Matching a required elastic constant C44 among crystals of space group P6_3mc that contain germanium

One at a time, candidates from 10 crystals of space group P6_3mc that contain germanium are calculated with PET-OMat-S in UPET until one shows an elastic constant C44 of 48.93 GPa, within 3.00 GPa. Earlier calculations give the volume per atom of each candidate, as listed below.

```
candidate,volume per atom (Å³)
LiYGe,20.10
TiGeC2,12.88
TaNiGe,14.61
SiGe,21.95
HfNiGe,15.73
Si2GeC3,11.03
GePbC2,15.47
Ge3Pb,28.66
GePb2C,26.13
ZrNiGe,16.08
```

The choice of candidates rests on earlier results for crystals of space group P6_3mc that contain germanium: in these, a larger volume per atom usually comes with a lower elastic constant C44.

1. For GePb2C, the first candidate, the calculated elastic constant C44 is 17.19 GPa.
2. The value falls short of the target, so the search moves to a smaller volume per atom, taking SiGe (21.95 Å³). Its result is 47.77 GPa.

With this result the search is complete after two runs, and this crystal is the one sought.